Among 8 crystals of space group P2_1/m, the one with a minimum direct gap of 1.510 eV is to be found, to within 0.040 eV. The candidates are calculated one at a time in SIESTA with AM05. The structures were not relaxed in these calculations. They had already been relaxed with PBEsol.

Before the search is started, the mean atomic mass is known for every candidate, as shown below.

```json
[
  {"candidate": "AlBiS3", "mean atomic mass (u)": 66.4},
  {"candidate": "InBiS3", "mean atomic mass (u)": 84.0},
  {"candidate": "GeSn2N4", "mean atomic mass (u)": 52.3},
  {"candidate": "MgSnO2", "mean atomic mass (u)": 43.8},
  {"candidate": "TaVO5", "mean atomic mass (u)": 44.6},
  {"candidate": "Hf2GeN4", "mean atomic mass (u)": 69.4},
  {"candidate": "GaBiS3", "mean atomic mass (u)": 75.0},
  {"candidate": "Si2GeN4", "mean atomic mass (u)": 26.4}
]
```

For crystals of space group P2_1/m, the mean atomic mass and the minimum direct gap have mostly moved in opposite directions in earlier results: a higher mean atomic mass went with a smaller minimum direct gap. The next candidate is chosen on this basis.

1. A value of 3.852 eV is obtained for Si2GeN4, the first candidate.
2. This result is too high, so a crystal with a higher mean atomic mass is chosen next: GaBiS3, whose mean atomic mass is 75.0 u. It gives 1.574 eV.
3. The result lies above the target. For this reason InBiS3 is taken next, as its mean atomic mass is higher (84.0 u). A value of 1.518 eV is obtained.

This crystal is therefore the one that was looked for, and the search is complete.